Among 11 crystals of space group P-3m1, one with a maximum atomic spin moment of 1.440 μB to within 0.200 μB is sought. Each candidate in turn is calculated with PBEsol in VASP. Earlier calculations give the volume per atom of each candidate, as listed below.

```
candidate  volume per atom (Å³)
NbCrSi4N6                 8.953
TiV2Fe3                  11.729
LaScMn2O6                12.437
MnZnTe2                  22.806
TiAl2Co3                 11.696
Eu2O3                    14.033
VCrSe2                   16.562
Eu3SO2                   17.676
TiVCrN3                   8.725
MgNi2O3                   9.063
Fe2Co3Pt                 11.607
```

Among crystals of space group P-3m1, a larger volume per atom has mostly gone together with a larger maximum atomic spin moment in earlier results, and the choice of candidates follows this trend.

The search starts with Fe2Co3Pt, which gives 2.648 μB. The value exceeds the target, so the search moves to a smaller volume per atom, taking MgNi2O3 (9.063 Å³). Its result is 1.559 μB. The value matches 1.440 μB within the tolerance, so this is the crystal sought.